Using MACE-MPA-0 in MACE, we search 12 crystals of space group C2/m for one with a formation energy of −0.478 eV/atom, allowing a deviation of 0.050 eV/atom. Candidates are calculated one at a time.

The mean nearest-neighbour distance of each candidate is known from earlier calculations and is listed below.

| candidate | mean nearest-neighbour distance (Å) |
|---|---|
| Al6Ag | 2.819 |
| Na4PtRuSb4 | 2.843 |
| ZrHfNb2O8 | 2.083 |
| HfNb5N6 | 2.205 |
| Ni8PtRu3 | 2.547 |
| Al6CuRu2 | 2.585 |
| ScMnAu4 | 2.837 |
| Sb4TeSeO4 | 2.360 |
| KTlO | 2.487 |
| LiAu7O4 | 2.011 |
| ZnCd5O6 | 2.298 |
| TaCu | 2.500 |

We can narrow the search with a trend seen in earlier results for crystals of space group C2/m: those with a larger mean nearest-neighbour distance mostly also have a higher formation energy.

The first candidate is HfNb5N6, with a formation energy of −1.119 eV/atom. That is too low. Moving to a larger mean nearest-neighbour distance, we take Sb4TeSeO4, whose mean nearest-neighbour distance is 2.360 Å. Its result is −0.926 eV/atom. Drawing a straight line through the previous two points, the target should be near a mean nearest-neighbour distance of 2.720 Å. The nearest remaining candidate is Al6Ag, at 2.819 Å, which gives 0.018 eV/atom. From a linear estimate, a mean nearest-neighbour distance of about 2.578 Å should hit the target. Of the remaining crystals, Al6CuRu2 is closest at 2.585 Å, and its result is −0.466 eV/atom. This result meets the tolerance, so this crystal is the one we wanted.